The goal is a maximum zone-centre phonon frequency without LO shift of 488 cm⁻¹, with a tolerance of 10 cm⁻¹. We go through 8 crystals that contain nickel one at a time and calculate the maximum zone-centre phonon frequency without LO shift with PET-OMat-S in UPET.

The mean atomic mass of each candidate is already known and appears in the table below.

```
candidate,mean atomic mass (u)
SrTiNi2Bi2 (R3m),112
NiAgRh2 (I4/mmm),93
Zn2Ni3O5 (R-3m),39
In2Ni3Au (P6/mmm),100
Fe2CoNi (P2/m),57
Al2CoNi (Pm),43
MnNi6Pt5 (P4/mmm),115
SrNi5 (P6/mmm),64
```

The choice follows a trend in earlier results for crystals that contain nickel: where the mean atomic mass is higher, the maximum zone-centre phonon frequency without LO shift is mostly lower.

1. The first candidate is Zn2Ni3O5, with a maximum zone-centre phonon frequency without LO shift of 528 cm⁻¹.
2. The result lies above the target. We move to a higher mean atomic mass and take Al2CoNi (43 u), which yields 482 cm⁻¹.

After two runs, Al2CoNi reaches 482 cm⁻¹ and so meets the target of 488 cm⁻¹.